# Minimum optical phonon frequency across crystals of space group P3m1: searching for a target value

The question is which of 10 crystals of space group P3m1 has a minimum optical phonon frequency of 100.76 cm⁻¹, within 3.00 cm⁻¹. The minimum optical phonon frequency is calculated with LDA in CP2K 2026.2, one candidate at a time.

Here are the bulk moduli of the candidates, taken from calculations done before:

| candidate | bulk modulus (GPa) |
|---|---|
| ZrPCl | 36 |
| Hg4TeSe3 | 53 |
| Al2InBiAs2 | 54 |
| GaAlAs2 | 74 |
| GaInSbN | 78 |
| Si3PbC4 | 192 |
| GaIn2BiP2 | 61 |
| Al2SbAs | 63 |
| GaIn3Se4 | 29 |
| Al3P2N | 105 |

Earlier results for crystals of space group P3m1 show that those with a higher bulk modulus mostly have a higher minimum optical phonon frequency. That is a useful guide when choosing the next candidate.

The first candidate is GaInSbN, and its minimum optical phonon frequency comes out at 52.73 cm⁻¹. The result is below the target, so I moved to a crystal with a higher bulk modulus, namely Al3P2N (105 GPa). That gives 92.04 cm⁻¹. Too low. A higher bulk modulus should help, so Si3PbC4 is next, with a bulk modulus of 192 GPa, and it gives 101.05 cm⁻¹. So this crystal is the one, found after three runs.